Using LDA in CP2K, I calculate the formation energy of 14 crystals that contain nickel one at a time until one gives -0.12 eV/atom within 0.02 eV/atom.

Earlier calculations provide the mean nearest-neighbour distance for each candidate, as follows.

| candidate | structure | mean nearest-neighbour distance (Å) |
|---|---|---|
| Mg2Co3Ni3C2 | Pmmm | 2.00 |
| Ni2Si | P6_3/mmc | 2.29 |
| TiNiSi2 | Pmmn | 2.34 |
| Ni3S2 | R32 | 2.19 |
| NiSe | rock salt | 2.43 |
| VNi2 | Immm | 2.46 |
| Ni2AgSi | Heusler | 2.49 |
| Co2Ni2Si3Ge | Pm | 2.24 |
| NiI | rock salt | 2.67 |
| ScNi6TeC2S | Pm | 1.98 |
| NiSi2 | fluorite | 2.31 |
| Al2Ni | CdI2 type | 2.42 |
| MgNi | CsCl type | 2.58 |
| Ga3Ni2 | P-3m1 | 2.39 |

In earlier results for crystals that contain nickel, the formation energy mostly rises with the mean nearest-neighbour distance, so a larger mean nearest-neighbour distance points to a higher formation energy. I picked candidates on that basis. My first calculation is for Co2Ni2Si3Ge and gives -0.49 eV/atom. The result is too low. I move to a larger mean nearest-neighbour distance and try Ni2AgSi (2.49 Å), which gives -0.12 eV/atom. With this result, the search is complete. This is the crystal I was after.